**Finding the strain along [110] under uniaxial stress that gives Al2AsP (P-4m2) its target volume per atom**

We want the strain along [110] under uniaxial stress at which the volume per atom of Al2AsP (P-4m2) comes to 21.72 Å³, give or take 0.01 Å³, and we are finding it with PBEsol in VASP. Only -1, 0, +1 and +2 % are open to us as settings for the runs.

We started at +2 % and got 21.80 Å³. So far the result is too high. Since stretching a crystal usually gives it more volume, we moved to 0 % next, and that gave 21.65 Å³. Following a straight line through the last two runs, the target should be near +0.9 %. At +1 %, the nearest setting available, we get 21.72 Å³. That result falls inside the tolerance, which completes the search.

Here are all the runs so far, in the order they were made.

| strain (%) | volume per atom (Å³) |
|---|---|
| 2 | 21.80 |
| 0 | 21.65 |
| 1 | 21.72 |